### Screening crystals that contain magnesium for a target formation energy

Search among 12 crystals that contain magnesium for a formation energy of -0.38 eV/atom (tolerance 0.06 eV/atom). Each candidate run separately, MACE-MPA-0+D3(BJ) in MACE. Candidates with their mean nearest-neighbour distance, as calculated before:

| candidate | structure | mean nearest-neighbour distance (Å) |
|---|---|---|
| Mg2CdAs2 | P-3m1 | 2.694 |
| MgZnCd2Se4 | Pm | 2.540 |
| MgScHfIn5O12 | C2 | 2.042 |
| MgCdSeS | P3m1 | 2.500 |
| MgCdI2Br2 | Pmm2 | 2.646 |
| CaMgPCl | R3m | 2.667 |
| Mg2Zn4Ga3InO12 | Pm | 1.969 |
| MgZnCdO3 | Cm | 2.013 |
| MgIn2SiO6 | P-6m2 | 1.919 |
| MgSiO3 | R-3 | 1.817 |
| MgZn2CdS4 | Pm | 2.367 |
| Mg2ZnCl6 | C2/m | 2.480 |

Among crystals that contain magnesium, those with a larger mean nearest-neighbour distance have mostly had a higher formation energy in earlier results, so the search uses mean nearest-neighbour distance as a guide. The first candidate, Mg2ZnCl6, gives -1.82 eV/atom. Below target, so larger mean nearest-neighbour distance next: Mg2CdAs2, mean nearest-neighbour distance 2.694 Å, gives -0.36 eV/atom. This is the crystal sought. Search closed.